**Searching among crystals of space group P-6m2 for a crystal with a chosen elastic constant C12**

Among 11 crystals of space group P-6m2, one with an elastic constant C12 of 193 GPa within 5 GPa is sought. The calculations use SevenNet-l3i5 in SevenNet, one candidate at a time. From earlier calculations, mean nearest-neighbour distance is already known for each candidate:

| candidate | mean nearest-neighbour distance (Å) |
|---|---|
| Na2SnPbO4 | 2.193 |
| Zn3AsP | 2.428 |
| Cu2AuSn | 2.568 |
| TiNbAlC | 2.326 |
| Na4SrCS | 2.691 |
| La2HSeSF | 2.628 |
| Ta2Mo3C5 | 2.213 |
| FeCo4Ni3 | 2.481 |
| Y2AlGaO6 | 1.980 |
| Sr2Cd5Co5 | 2.703 |
| TaV2C3 | 2.039 |

For crystals of space group P-6m2, earlier results indicate that elastic constant C12 mostly falls where mean nearest-neighbour distance is larger. The search uses this to pick candidates. Starting with Na4SrCS, the calculation gives 61 GPa. Since the result is too low, Ta2Mo3C5 is chosen next for its smaller mean nearest-neighbour distance of 2.213 Å, and it gives 195 GPa. Being within the tolerance, this crystal concludes the search.